# Finding a wanted maximum atomic spin moment among crystals with the cubic perovskite structure

Target: a maximum atomic spin moment of 1.6 μB, within 0.1 μB. The candidates are 8 crystals with the cubic perovskite structure. Their maximum atomic spin moment is calculated one by one with PBE in SIESTA 5.4.2. Earlier calculations give the mean nearest-neighbour distance of each candidate. The table lists them.

\begin{tabular}{lr}
\hline
candidate & mean nearest-neighbour distance (Å) \\
\hline
SrVO3 & 2.0897 \\
BaMnO3 & 2.1426 \\
BaFeO3 & 2.1440 \\
CaFeH3 & 1.9115 \\
SrCoO3 & 2.0800 \\
CsMnF3 & 2.3526 \\
CaFeO3 & 2.0486 \\
KMnF3 & 2.2838 \\
\hline
\end{tabular}

Among crystals with the cubic perovskite structure, a larger mean nearest-neighbour distance mostly goes with a larger maximum atomic spin moment. Earlier results show this. The choice of candidate follows from it. The opening candidate is CaFeO3, with a result of 2.8 μB. That is too high. The next candidate has a smaller mean nearest-neighbour distance. It is CaFeH3, with a mean nearest-neighbour distance of 1.9115 Å. It gives 1.5 μB. It matches the target of 1.6 μB. The search stops after two runs.